# Which biaxial strain in the (001) plane gives BeGa2O4 (P2_1/m) the wanted mean nearest-neighbour distance

To find the biaxial strain in the (001) plane at which BeGa2O4 (P2_1/m) has a mean nearest-neighbour distance of 1.749 Å (within 0.001 Å), I ran PBE calculations in the unnamed plane-wave code. We can run the calculations at 0, +1.2, +2.4 and +3.6 % and at no other setting.

The first run is at +3.6 % and gives 1.764 Å.
So far the value is too high. The next setting follows from the fact that stretching a crystal usually moves its atoms apart, which points to +2.4 %. Its result is 1.759 Å.
Drawing a straight line through the last two results gives roughly 0.0 %. The next run is at 0 %, the nearest available setting, and gives 1.749 Å.
With this result inside the tolerance, the search is complete after three runs.

The table below lists every run from the steps above in chronological order.

\begin{tabular}{lr}
\hline
strain (\%) & mean nearest-neighbour distance (Å) \\
\hline
3.6 & 1.764 \\
2.4 & 1.759 \\
0 & 1.749 \\
\hline
\end{tabular}